## Finding the biaxial strain in the (001) plane that gives LiSbSe2 (Cm) a wanted volume per atom

We want the volume per atom of LiSbSe2 (Cm) to come to 23.5 Å³, within 0.1 Å³, by changing the biaxial strain in the (001) plane. Calculations with PET-OMAD-S in UPET 0.3.1 show when it does. Only the settings -3, -1.5, 0, +1.5 and +3 % are available for runs.

Start with 0 %: the result is 23.0 Å³. So far the result is too low. We know that stretching a crystal usually gives it more volume, so we move to +3 % and get 24.0 Å³. A linear estimate from the last two runs points to about +1.5 %, so we run at +1.5 %, the closest setting, and get 23.5 Å³. This is within the tolerance, so the search stops here.